Task: among 13 crystals that contain ruthenium, find one with a net spin moment per atom of 0.383 μB, within 0.010 μB. Each candidate is calculated separately with PBE in Quantum ESPRESSO. Structures were not relaxed with the method used here but earlier, with PBEsol.

Earlier calculations give the density of states near the Fermi level of each candidate, listed in the table below.

| candidate | structure | DOS within 0.2 eV of the Fermi level (states/eV per atom) |
|---|---|---|
| Ta4CoRuMo2 | R-3m | 0.478 |
| V2FeRu | P4/mmm | 1.189 |
| Sr2RuSnO6 | I4/m | 0.491 |
| CoPtRu2Si4 | Pm | 0.286 |
| SrRu2PbO6 | Imm2 | 0.415 |
| ZrRu2N3 | I4/mmm | 0.519 |
| RuPbSeO3 | Amm2 | 0.566 |
| Ru4SiGe | P-6m2 | 1.276 |
| La2AlRuO6 | Fm-3m | 0.352 |
| Cu3Ru5 | Im-3m | 1.397 |
| ScRuBi2O6 | P4/mmm | 0.342 |
| Co2NiRu | P3m1 | 1.160 |
| Ba2TaRuO6 | Fm-3m | 0.350 |

For crystals that contain ruthenium, the density of states near the Fermi level and the net spin moment per atom mostly rise together in earlier results, with a higher density of states near the Fermi level going with a larger net spin moment per atom. The choice below follows this.

Starting with V2FeRu, the result is 0.309 μB. The result is too low, so the search moves to a higher density of states near the Fermi level. For Ru4SiGe, with 1.276 states/eV per atom, the value is 0.233 μB. For Ru4SiGe, the value moved the wrong way. The density of states near the Fermi level alone does not decide the outcome, so we keep going. With the value below the target, Cu3Ru5 is chosen for its higher density of states near the Fermi level of 1.397 states/eV per atom. It yields 0.388 μB. The search among the candidates therefore ends with this crystal, whose result lies within the tolerance.